The task was to find a crystal with a volume per atom of 13.859 Å³, within 0.700 Å³, among 10 crystals of space group P-42m. Calculations used LDA in SIESTA, one crystal after another.

The table below lists the known mean atomic mass of each candidate.

```
candidate    mean atomic mass (u)
Zr4H5                          41
Ba3CaZr4O12                    50
Ti4H5                          22
Li2AuAsTe4                    100
Mg4Te2SeS                      58
ZnCdHg2Te4                    136
BaCa3Zr4O12                    41
Zr3HfO8                        48
Si6SnC                         37
Li2AuAsS4                      52
```

We relied on a trend seen in crystals of space group P-42m. Where the mean atomic mass was higher, the volume per atom was mostly larger too. The next candidate was picked on that basis. The search began with Li2AuAsTe4, which gave 28.908 Å³. The result was above the target. We chose BaCa3Zr4O12, whose mean atomic mass was lower at 41 u. It gave 13.101 Å³. Below the target. A crystal with a higher mean atomic mass was needed. We took Zr3HfO8 (48 u), which gave 10.738 Å³. Against the rule of thumb, Zr3HfO8 took us further from the target. Clearly mean atomic mass was not the only factor. The search continued. With the result too low, Mg4Te2SeS is selected for its higher mean atomic mass (58 u). Its calculated value is 28.096 Å³. We drew a straight line through the last two results. It reached the target at a mean atomic mass of about 50 u. The closest remaining candidate was Ba3CaZr4O12 (50 u). It gave 13.945 Å³. The crystal matched the target. We stopped here.